# Search over strain along [0001] under uniaxial stress for a target volume per atom in MgZnO2 (P3m1)

At what strain along [0001] under uniaxial stress does the volume per atom of MgZnO2 (P3m1) come to 11.79 Å³, within 0.01 Å³? To answer this, we carried out PBEsol calculations with VASP 6.6.1. Runs could be performed only at -1.5, -0.75, 0, +0.75 and +1.5 %.

The search begins at 0 %, with a result of 11.86 Å³.

Our value is too high. We know that stretching a crystal usually gives it more volume, so the next setting to try is -0.75 %, and it yields 11.83 Å³.

A straight line through the last two runs reaches the target at about -1.75 %. The nearest available setting is -1.5 %, which gives 11.80 Å³.

That result lies within the tolerance, so the search stops after three runs.